Goal: find the share of Te replaced by S that gives SrTe (rock salt) a maximum zone-centre vibration frequency of 124.52 cm⁻¹, to within 5.00 cm⁻¹. Method: r2SCAN in the unnamed plane-wave code. The setting is limited to a fixed set. It can take 0, 25, 50, 75 and 100 %, and nothing in between.

At 100 %, the first run gives 222.88 cm⁻¹. The first run used the setting at one end of the range, and its value came out too high. Only settings on one side remain, so 75 % is next. It gives 192.28 cm⁻¹. A straight line through the last two runs reaches the target at about 20 %. The nearest available setting is 25 %. It gives 145.81 cm⁻¹. From the last two runs, a linear estimate gives about 2 %. The closest setting we can use is 0 %. This gives 125.14 cm⁻¹. The result lies within the tolerance, so the search is over.